## Finding the share of Mg replaced by Cd that gives MgCl2 (CdI2 type) a chosen band gap

For MgCl2 (CdI2 type), we look for the share of Mg replaced by Cd at which the band gap comes to 5.75 eV, within 0.05 eV. Each run is a calculation with PBE0 in VASP. These calculations start from structures that had been relaxed with PBE+D3(BJ), not with the method used for the values themselves. Calculations are available only at the following settings: 0, 33.3, 66.7 and 100 %.

At 33.3 %, the first calculation gives 6.42 eV. The result is too high, but one run says nothing about the direction. A second run at 100 % gives 5.65 eV.

One of the runs at 33.3 % and 100 % is above the target and the other below, so 66.7 %, between them, comes next. It gives 5.89 eV. Neither 66.7 % nor 100 % reaches 5.75 eV within the tolerance, although the target lies between their results and no setting lies between them. We therefore report 100 %, with 5.65 eV, as the closest. Linear interpolation suggests the target would be met at about 86 %.